Calculations with PET-OMat-S in UPET are run on one candidate at a time to find which of 9 crystals of space group Im-3m has a shear modulus of 15 GPa, within 2 GPa. For each candidate, the mean nearest-neighbour distance is already available from earlier calculations and is collected in the table that follows.

```
candidate	mean nearest-neighbour distance (Å)
Ta5W3	2.825
Mn3Fe5	2.439
Al4CoNi3	2.494
Al3FeCo4	2.466
LiZn3Ag4	2.749
Al4Ni3Rh	2.532
Ti4Ni7Ge6	2.483
Al3Ni4Sn	2.565
AgSe3	2.779
```

Since earlier results for crystals of space group Im-3m show that those with a larger mean nearest-neighbour distance mostly have a lower shear modulus, the mean nearest-neighbour distance served as a guide in choosing the next candidate.

For Ti4Ni7Ge6, the first crystal tried, the result is 58 GPa.

That result is too high, so the next candidate is a crystal with a larger mean nearest-neighbour distance: LiZn3Ag4, whose mean nearest-neighbour distance is 2.749 Å. It gives 21 GPa.

A linear estimate from the last two results suggests a mean nearest-neighbour distance of about 2.792 Å. Among the crystals not yet calculated, AgSe3 is the closest, at 2.779 Å, and its result is 16 GPa.

This crystal is the one that was looked for, and the search stopped here.